Runs with PBE in Quantum ESPRESSO were used to locate the biaxial strain in the (110) plane at which the density of InP (zinc blende) equals 4.473 g/cm³ to within 0.010 g/cm³. We can run the calculations at -1.2, 0, +1.2 and +2.4 % and at no other setting.

The first run is at 0 % and gives 4.587 g/cm³. So far the value is too high. The next setting follows from the fact that stretching a crystal usually lowers its density, which points to +1.2 %. Its result is 4.512 g/cm³.

The change was in the right direction but fell short, so I continued to +2.4 %, which gives 4.437 g/cm³. Neither +1.2 % nor +2.4 % gets within the tolerance of the target value 4.473 g/cm³, although the target lies between their results and no setting lies between them. +2.4 % is nearer, at 4.437 g/cm³. Linear interpolation between the two gives about +1.8 %.